Among 9 crystals of four elements, the search looks for one with a maximum zone-centre phonon frequency without LO shift of 293 cm⁻¹, within 20 cm⁻¹. Each candidate is calculated separately with SevenNet-0 in SevenNet. The table below collects the volume per atom of all candidates, as obtained in earlier calculations.

<table>
<tr><th>candidate</th><th>structure</th><th>volume per atom (Å³)</th></tr>
<tr><td>Nb3CoPd2Ge3</td><td>Amm2</td><td>15.6</td></tr>
<tr><td>LaNi2SiGe</td><td>I4mm</td><td>16.9</td></tr>
<tr><td>HfAl2PbO6</td><td>R32</td><td>10.7</td></tr>
<tr><td>ScInCu2O4</td><td>P2/m</td><td>13.7</td></tr>
<tr><td>BaRu2PbO6</td><td>P4/mmm</td><td>13.1</td></tr>
<tr><td>Mg2Zn3Cd3O8</td><td>P3m1</td><td>14.0</td></tr>
<tr><td>La2YAlO6</td><td>R-3</td><td>13.4</td></tr>
<tr><td>Mg3ZrHf2O9</td><td>P4/mmm</td><td>13.7</td></tr>
<tr><td>Al2In2SbAs3</td><td>R3m</td><td>27.9</td></tr>
</table>

Earlier results for crystals of four elements show that those with a larger volume per atom mostly have a lower maximum zone-centre phonon frequency without LO shift. The search uses this to choose the next candidate.

The first run, for Mg3ZrHf2O9, yields a maximum zone-centre phonon frequency without LO shift of 843 cm⁻¹. The result is too high, so the next candidate has a larger volume per atom: Al2In2SbAs3, with 27.9 Å³. It gives 300 cm⁻¹. The result is close enough to the target, and the search stops at this crystal.